The search covers 10 crystals that contain gallium and stops at one whose band gap is 1.005 eV, within 0.080 eV. Calculations use PBE0 in PySCF, one candidate per run. Before these calculations, all structures had been relaxed with r2SCAN. The table below gives the known mean atomic mass for every candidate.

```json
[
  {"candidate": "AlGaCu2O4", "structure": "P-3m1", "mean atomic mass (u)": 36},
  {"candidate": "Ga3InN4", "structure": "P3m1", "mean atomic mass (u)": 48},
  {"candidate": "AlGaInSb3", "structure": "P3m1", "mean atomic mass (u)": 96},
  {"candidate": "Ga3AlN4", "structure": "P3m1", "mean atomic mass (u)": 37},
  {"candidate": "Ga2In2SbAsP2", "structure": "Pm", "mean atomic mass (u)": 78},
  {"candidate": "GaP", "structure": "zinc blende", "mean atomic mass (u)": 50},
  {"candidate": "Al3GaSb4", "structure": "P-43m", "mean atomic mass (u)": 80},
  {"candidate": "GaAs", "structure": "zinc blende", "mean atomic mass (u)": 72},
  {"candidate": "AlGaInAs3", "structure": "P3m1", "mean atomic mass (u)": 73},
  {"candidate": "GaB2As3", "structure": "P3m1", "mean atomic mass (u)": 53}
]
```

Among crystals that contain gallium, a higher mean atomic mass mostly goes with a smaller band gap, according to earlier results. This guides the choice of candidates.

Calculation of Ga3AlN4 comes first and gives 4.283 eV. The result is too high, so the next candidate has a higher mean atomic mass: AlGaInSb3, with 96 u. It gives 1.033 eV. The result for AlGaInSb3, 1.033 eV, lies within the tolerance, and the search stops after two runs.